The strain normal to the plane of BaPd2SbP (P4mm) is to be brought to -0.906 %, within 0.200 %, by choosing the biaxial strain in the (001) plane. Each run is a PBE calculation in VASP. Restrict the search to -2, -1, +1 and +2 %, since these are the only settings at which runs can be carried out.

The first run, at -1 %, gives 1.125 %. So far the result is too high, and a crystal that is stretched in a plane usually gets thinner across it. This points to +2 %, where we obtain -1.925 %.

Linearly, the target would lie at about +1.0 %. The closest setting available is +1 %. It gives -0.997 %. The result agrees with the target of -0.906 % within the tolerance, so no further runs are needed.